We want the lattice parameter a of MgO (rock salt) to be 4.294 Å, give or take 0.003 Å. The setting we change is the share of Mg replaced by Zn. Each run is a PBE calculation in Quantum ESPRESSO 7.5. Keep the available settings in mind. They are 0, 25, 50 and 75 %, and nothing in between.

Our first setting is 0 %. It gives 4.254 Å.

Since the first setting was at the end of the list and gave a value that is too low, the remaining settings all lie on one side. We take 50 %. The result is 4.295 Å.

Good, that is within the tolerance. No more runs are needed.

An interpolation between the runs puts exactly 4.294 Å at roughly 48.8 %.